Target for this search: a lattice parameter a of 5.83 Å for GeSb2Te3Se (Imm2), within 0.01 Å, set by choosing the pressure. The runs are done with PBEsol in VASP. We can run the calculations at 0, 1, 2 and 3 GPa, and at no other settings.

The search begins at 0 GPa, which gives 5.89 Å.
At present the value is too high. Physics tells us that pressure usually shortens the lattice parameters, so 2 GPa comes next. Its result is 5.83 Å.
With this result inside the tolerance, no further runs are needed.